Locating a given transverse speed of sound among crystals that contain fluorine

This entry documents a search among 10 crystals that contain fluorine for a transverse speed of sound of 1.475 km/s (tolerance 0.090 km/s), evaluating candidates individually with PET-MAD-S 1.6+D3(BJ) in UPET.

For reference, the mean nearest-neighbour distances of the candidates, taken from earlier calculations, are as follows.

| candidate | mean nearest-neighbour distance (Å) |
|---|---|
| NaAsF4 (R-3m) | 2.1528 |
| BaZnPF (P4/nmm) | 2.5429 |
| Al4N3F3 (C2) | 1.8552 |
| LiBiF4 (R-3m) | 2.1915 |
| Cs7KF8 (Fm-3m) | 2.9083 |
| Sc2In2Sb3F3 (C2) | 2.4190 |
| CsRbSnF6 (P3m1) | 2.2040 |
| Na2LiF3 (Immm) | 2.1384 |
| NaSbF4 (R-3m) | 2.2723 |
| CsKF2 (P4/mmm) | 2.8458 |

The choice of candidate is guided by earlier results for crystals that contain fluorine: where the mean nearest-neighbour distance is larger, the transverse speed of sound is mostly lower. The search starts with BaZnPF, which gives 2.589 km/s. As the result exceeds the target, the next candidate should have a larger mean nearest-neighbour distance. CsKF2, with 2.8458 Å, yields 1.434 km/s. The result is close enough to 1.475 km/s, so this is the crystal that was looked for. The search took two runs.